We sought the biaxial strain in the (001) plane at which the volume per atom of Si3Ge3Sn2 (Pm) reaches 24.8 Å³, within 0.1 Å³, using GFN1-xTB calculations in tblite 0.8.0. Within this study, runs can be made at -1.2, 0, +1.2 and +2.4 % and at no other setting.

At +1.2 %, the initial calculation yields 25.5 Å³. At this stage the result was too high. It is known that stretching a crystal usually gives it more volume, so 0 % was chosen next, giving 25.2 Å³. Linear estimation from the last two results places the target near -1.6 %, so we ran -1.2 %, which yields 24.8 Å³. This lies within the tolerance, and the search for 24.8 Å³ ended after three runs.